The task in this entry is to find, among 11 crystals of space group Imm2 that contain arsenic, one whose mean nearest-neighbour distance is 2.4456 Å within 0.0200 Å. Each candidate is calculated separately with PBEsol in Quantum ESPRESSO. The table below gives the known mean atomic mass of all candidates.

```
candidate   mean atomic mass (u)
In3AsP2                       80
Ga3AsP2                       58
Ga3Sb2As                      88
Al3AsP2                       36
Al3As2P                       44
Al3SbAsP                      51
Al3As2N                       41
Al2In5As6P                    79
GaIn2Sb2As                   103
Al2BAsP2                      34
AlGa2As3                      65
```

I choose candidates with the help of earlier results for crystals of space group Imm2 that contain arsenic: in these, the mean atomic mass and the mean nearest-neighbour distance mostly rise together, so a higher mean atomic mass points to a larger mean nearest-neighbour distance.

I start with Al2BAsP2 and obtain 2.1291 Å.

The result stays under the target, so the next candidate should have a higher mean atomic mass. For Al2In5As6P, with 79 u, I get 2.5564 Å.

From the last two results, a straight line points to a mean atomic mass of about 67 u. I take AlGa2As3, whose mean atomic mass of 65 u is the closest remaining, and get 2.4512 Å.

The search is complete after three runs, since this is the crystal sought.